Which of 11 crystals that contain aluminium has a minimum direct gap of 0.5 eV, within 0.1 eV? Candidates are calculated one at a time, using WC in ABINIT 10.8.3. These calculations start from structures relaxed with PBEsol. Each candidate's mean atomic mass is listed below. No calculation is needed for it.

```
candidate,mean atomic mass (u)
ScAlN2 (R-3m),25
Al4C3 (R-3m),21
InAlSb2 (P-4m2),96
AlInO3 (P6_3/mmc),38
GaAlP2 (P-4m2),40
ScAlInN3 (Cm),38
AlGaIn2S5O (Cm),50
Al4AsP3 (P3m1),34
Lu2AlGaS5O (Cm),62
AlBN2 (P-4m2),16
AlInAs2 (P-4m2),73
```

The choice is guided by earlier results for crystals that contain aluminium. There, a higher mean atomic mass usually means a smaller minimum direct gap.

Candidate one is AlGaIn2S5O. Result: 0.7 eV. The result is too high. Next is Lu2AlGaS5O, with a higher mean atomic mass (62 u). It gives 0.9 eV. Against expectation, Lu2AlGaS5O moved the result away from the target. The mean atomic mass does not explain everything. Since the value is too high, the next candidate has a higher mean atomic mass: AlInAs2, with 73 u. Result: 0.6 eV. The result matches 0.5 eV. This crystal is the answer.